Which of 14 crystals of three elements has a maximum zone-centre phonon frequency without LO shift of 310.80 cm⁻¹, within 10.00 cm⁻¹? I calculate the maximum zone-centre phonon frequency without LO shift with rVV10 in the unnamed plane-wave code, one candidate at a time.

I start from the volume per atom of each candidate, known from earlier calculations:

| candidate | volume per atom (Å³) |
|---|---|
| InSbSe3 (R3m) | 27.358 |
| Tl4BiSb3 (I4/mmm) | 31.506 |
| CdPbO2 (P4mm) | 18.554 |
| W2MoS6 (P3m1) | 18.542 |
| Ca2Bi2Te5 (P-3m1) | 36.339 |
| Sn3Se2S4 (P-3m1) | 24.704 |
| GeSnSe4 (P-3m1) | 25.168 |
| Pb2TeO (P-4m2) | 27.550 |
| Sc2GeS4 (R3m) | 22.172 |
| Au2ReCl6 (R-3) | 23.602 |
| TiMo3Te8 (P-6m2) | 27.006 |
| NbTeSe (P-3m1) | 25.376 |
| GePbO2 (P4/nmm) | 18.098 |
| CdHg3O4 (Pm) | 16.200 |

Earlier results on crystals of three elements link a larger volume per atom to a lower maximum zone-centre phonon frequency without LO shift in most cases, and I rely on that when picking candidates.

I begin the search with TiMo3Te8 and obtain a maximum zone-centre phonon frequency without LO shift of 269.84 cm⁻¹. That is too low, so I turn to a crystal with a smaller volume per atom: GeSnSe4, whose volume per atom is 25.168 Å³. It gives 244.00 cm⁻¹. For GeSnSe4 the result went against the rule of thumb and away from the target. This tells me that more than the volume per atom matters, and I go on with the search. To bring the value up, I go to a crystal with a smaller volume per atom: Sc2GeS4 (22.172 Å³). It gives 348.65 cm⁻¹. The linear estimate from the last two results is a volume per atom of about 23.256 Å³. Among the remaining crystals, Au2ReCl6 with 23.602 Å³ is nearest, and its result is 318.60 cm⁻¹. This crystal meets the requirement, so no further candidates need to be checked.